To find out at which strain along [100] under uniaxial stress the volume per atom of Ga5InAs3P3 (Pm) equals 22.101 Å³ within 0.030 Å³, a series of PBEsol runs was made in VASP 6.6.1. The available runs cover -4.5, -3, -1.5 and 0 %, and nothing in between or beyond.

The search begins at 0 %, with a result of 22.205 Å³. So far the result is too high. We know that stretching a crystal usually gives it more volume, so the search moves to -3 %. That run gives 21.861 Å³. From the last two runs, a linear estimate gives roughly -0.9 %. The next run is at -1.5 %, the nearest available, and gives 22.036 Å³. The search ends without a match. The target of 22.101 Å³ falls between the results for -1.5 % and 0 %, two neighbouring settings, and neither comes close enough. The nearest is -1.5 % at 22.036 Å³, and a linear estimate puts the target at about -0.9 %.